The runs below search 11 crystals of four elements for one whose volume per atom is 12.5 Å³, allowing 0.2 Å³ either way. Each run covers one candidate and uses SevenNet-l3i5 in SevenNet. The following table shows the mean atomic mass of all candidates, known in advance.

\begin{tabular}{lrr}
\hline
candidate & structure & mean atomic mass (u) \\
\hline
NbAlWC & P-6m2 & 78.93 \\
MnAl2FeF10 & C2/m & 25.34 \\
Ba2ZrRuO6 & Fm-3m & 56.29 \\
YSc4In3N8 & Pm & 45.33 \\
MgGe2TeO6 & Fm-3m & 39.32 \\
Ti3CrC2N2 & Cmmm & 30.95 \\
Sr2TiSnO6 & Pmm2 & 43.78 \\
HfTi6TaSi8 & Pmm2 & 54.46 \\
KAgMo2C2 & P-6m2 & 60.48 \\
HfCo2SiGe & Cmcm & 79.41 \\
Zr5AlSiC3 & R3m & 54.72 \\
\hline
\end{tabular}

Among crystals of four elements, earlier results suggest that a higher mean atomic mass mostly goes with a larger volume per atom. The search uses this to choose the next candidate. The search starts with NbAlWC, whose volume per atom turns out to be 14.2 Å³. The last result is too high, so a crystal with a lower mean atomic mass is next: KAgMo2C2, whose mean atomic mass is 60.48 u. It gives 16.2 Å³. With KAgMo2C2, the result went the wrong way. This shows that the mean atomic mass is not the only factor, and the search continues from here. To bring the result down, the search picks a crystal with a lower mean atomic mass: MnAl2FeF10 (25.34 u). It gives 12.5 Å³. The search stops here, since this crystal is the one that was looked for.